For NiPd2PtSi4 (Pm), the density should be 8.649 g/cm³, within 0.020 g/cm³. Which biaxial strain in the (001) plane gives this? LDA calculations in VASP 6.6.1 are used to find out. The choice of setting is limited to -2, -1, 0, +1 and +2 %.

The first run is at −1 %. It gives 8.792 g/cm³.

So far the value is too high. Since stretching a crystal usually lowers its density, we move to +1 %. The result is 8.636 g/cm³.

That is close enough. The search took two runs.

Exactly 8.649 g/cm³ would follow at about +0.83 %, by interpolation between the runs.